At what biaxial strain in the (001) plane does the density of Co2NiB (Pnma) reach 8.20 g/cm³, to within 0.01 g/cm³? This is answered with a series of PET-OMat-S calculations in UPET. No intermediate settings are available, as runs are limited to 0, +0.75, +1.5 and +2.25 %.

Starting at 0 % gives a value of 8.31 g/cm³.

Because stretching a crystal usually lowers its density and the current value is too high, the workflow selects +1.5 % as the next setting. It returns 8.20 g/cm³.

The result is close enough to 8.20 g/cm³, and the search stops here after two runs.